**Matching a chosen band gap within a set of crystals that contain tellurium**

The question here is which of 13 crystals that contain tellurium has a band gap of 0.266 eV, within 0.050 eV. We calculate the band gap one candidate at a time, with PBE in Quantum ESPRESSO. The table below lists the formation energy of each candidate, taken from earlier calculations.

| candidate | formation energy (eV/atom) |
|---|---|
| SnPbTeS (R3m) | -0.397 |
| Hg8Te3Se4S (P3m1) | -0.146 |
| NaLiSc2Te4 (P4/mmm) | -1.037 |
| Zn6Te4SeS (C222) | -0.525 |
| ZnCdTe2 (P3m1) | -0.431 |
| Ti2SiTe6 (C2/m) | -0.438 |
| Cd7Te5Se2 (R3m) | -0.485 |
| Zn2Hg2Te3Se (Pmm2) | -0.314 |
| InAuTe2 (R3m) | -0.199 |
| Mg6Te3Se2S (P-62m) | -1.008 |
| RbLiCu2Te2 (P-3m1) | -0.542 |
| GaBiTeO2 (I4mm) | -0.787 |
| Mg2TeS (Cm) | -1.106 |

Among crystals that contain tellurium, a higher formation energy has mostly gone with a smaller band gap in earlier results, and the search uses this to choose candidates.

Our first calculation is for ZnCdTe2, with a result of 0.615 eV. Too high, so we pick a candidate with a higher formation energy. InAuTe2 has -0.199 eV/atom and gives 0.000 eV. The last two results, joined by a straight line, point to a formation energy near -0.299 eV/atom. Running Zn2Hg2Te3Se, whose formation energy of -0.314 eV/atom is the nearest among those left, gives 0.000 eV. Below target. Going to a lower formation energy, we calculate SnPbTeS (-0.397 eV/atom) and get 0.277 eV. This is the crystal we were looking for, and the search ends here.